**Screening films with (001) faces by ionisation energy**

The question here is which of 12 films with (001) faces has an ionisation energy of 5.359 eV, within 0.100 eV. We calculate the ionisation energy one candidate at a time, with AM05 in SIESTA 5.4.2. From earlier calculations, the band gap of every candidate is already known:

| candidate | crystal structure | film | band gap (eV) |
|---|---|---|---|
| Sn(001) | diamond | 11.6 Å, H-capped | 0.4 |
| RbReO4(001) | I4_1/a | 16.2 Å | 4.2 |
| Zn3SbP5(001) | – | 14 Å, Sb at the surface | 1.3 |
| Zn3AsP5(001) | – | 14 Å, As at the surface | 1.5 |
| Ta2ZnO6(001) | P4_2/mnm | 9.2 Å | 2.9 |
| MgS(001) | rock salt | 10.4 Å | 2.8 |
| NaBr(001) | rock salt | 11.9 Å | 4.5 |
| PbF2(001) | Pnma | 11.7 Å | 4.3 |
| ZnP2(001) | – | 14 Å, P at the surface | 1.6 |
| AgAsO2(001) | C2 | 12.6 Å | 2.3 |
| YNbO4(001) | P2/c | 7.9 Å | 3.5 |
| ZrHfO4(001) | P2_1 | 10.5 Å | 2.8 |

Previous results for films with (001) faces show ionisation energy mostly increasing with band gap, so the candidates are chosen with that in mind. Our first calculation is for YNbO4(001), with a result of 6.925 eV. Too high, so we pick a candidate with a smaller band gap. AgAsO2(001) has 2.3 eV and gives 5.044 eV. We need to go up, so we try MgS(001), whose band gap of 2.8 eV is larger. The calculation gives 5.405 eV. Since the value is within the tolerance, this is the crystal the search was meant to find.